# Setting the volume per atom of Ba2ZrPbO6 (P4/mmm) through the biaxial strain in the (110) plane

Which biaxial strain in the (110) plane brings the volume per atom of Ba2ZrPbO6 (P4/mmm) to 15.541 Å³? We accept anything within 0.020 Å³. To find out, we run PET-OMat-S in UPET. There are runs at -1, -0.5, 0, +0.5 and +1 %. Those are the only settings we can use.

The first run is at 0 %. It gives 15.764 Å³. The value came out too high. What we know is that stretching a crystal usually gives it more volume. So −0.5 % is the sensible next step. It gives 15.653 Å³.

From a straight line through the last two runs, the target sits at roughly −1.00 %. Running at −1 %, the closest option, gives 15.545 Å³. That result falls inside the tolerance. The search ends here, with three runs in total.